Which of the crystals of four elements has the wanted minimum direct gap

Problem: which of the 10 crystals of four elements has a minimum direct gap of 1.51 eV, to within 0.10 eV? The minimum direct gap is calculated with PBE in Quantum ESPRESSO 7.5, one candidate at a time. The following table lists the formation energy for each candidate, taken from earlier calculations.

<table>
<tr><th>candidate</th><th>structure</th><th>formation energy (eV/atom)</th></tr>
<tr><td>Al2GaIn3N6</td><td>P3m1</td><td>-0.3910</td></tr>
<tr><td>Ba3BPO7</td><td>P6_3mc</td><td>-2.8143</td></tr>
<tr><td>Ba3HfTi2O9</td><td>P4/mmm</td><td>-3.1686</td></tr>
<tr><td>Mg4Te2SeS</td><td>Pm</td><td>-1.0635</td></tr>
<tr><td>YSc2In2N5</td><td>Immm</td><td>-0.9455</td></tr>
<tr><td>Zr2CuSbO6</td><td>P4/mmm</td><td>-1.9658</td></tr>
<tr><td>CaLi2Si2O6</td><td>R-3</td><td>-2.4521</td></tr>
<tr><td>Li16Ta2N8O</td><td>R-3</td><td>-0.9472</td></tr>
<tr><td>Ga2In3BN6</td><td>P3m1</td><td>0.0332</td></tr>
<tr><td>SrCaHf2O6</td><td>I-42m</td><td>-3.3564</td></tr>
</table>

Earlier results suggest that, for crystals of four elements, a higher formation energy usually comes with a smaller minimum direct gap, so we choose accordingly. We begin with YSc2In2N5, which gives 1.02 eV. The result is too low, so a crystal with a lower formation energy comes next: Mg4Te2SeS, with a formation energy of -1.0635 eV/atom. It gives 1.54 eV. That matches the target within the tolerance, and the search is complete after two runs.